At which biaxial strain in the (0001) plane does the volume per atom of AlGaSbP (P3m1) come to 25.69 Å³, to within 0.06 Å³? This question is addressed through PBEsol calculations carried out in VASP 6.6.1. It should be noted that results can be obtained only at 0, +1, +2 and +3 %.

The initial run was made at 0 % and produced 24.52 Å³. Because stretching a crystal usually gives it more volume, a value that is too low indicates which side of the range to pursue. The run at +2 % was chosen on that basis and yields 25.29 Å³. A straight line through the last two runs reaches the target at about +3.0 %. The nearest available setting is +3 %, which gave 25.69 Å³. This lies within the tolerance of the target, and the search is concluded after three runs.